This search goes through 13 crystals of space group R3 to find one with a transverse speed of sound of 3.683 km/s, within 0.100 km/s. Candidates are calculated one by one with PET-OMat-S, using UPET 0.3.1. Earlier calculations give the volume per atom of each candidate, as listed below.

| candidate | volume per atom (Å³) |
|---|---|
| Ca2NbAlS6 | 23.814 |
| Pt4BiSb7 | 23.780 |
| Al2CoNiO6 | 9.058 |
| Li7VO6 | 8.846 |
| Al4Pt3Rh | 14.584 |
| Sc2FeBiO6 | 12.520 |
| Al4NiCu3 | 13.211 |
| Li2ZrMoO6 | 10.998 |
| ScAl3Ga4S12 | 18.653 |
| TaWMoAs3 | 16.820 |
| Fe4TeS7 | 14.057 |
| Fe3TeO6 | 11.774 |
| LaTi2SbO6 | 12.881 |

For crystals of space group R3, earlier results give a useful rule: when the volume per atom is larger, the transverse speed of sound is mostly lower. The choice below follows this rule.

Starting with Al4NiCu3, we obtain 2.058 km/s. This is too low, so the next candidate should have a smaller volume per atom. We take Li7VO6, whose volume per atom is 8.846 Å³. It gives 4.564 km/s. From the last two results, a straight line points to a volume per atom near 10.381 Å³. Li2ZrMoO6 is nearest among those left, with 10.998 Å³, and gives 3.689 km/s. This result is within the tolerance, so this is the crystal being sought.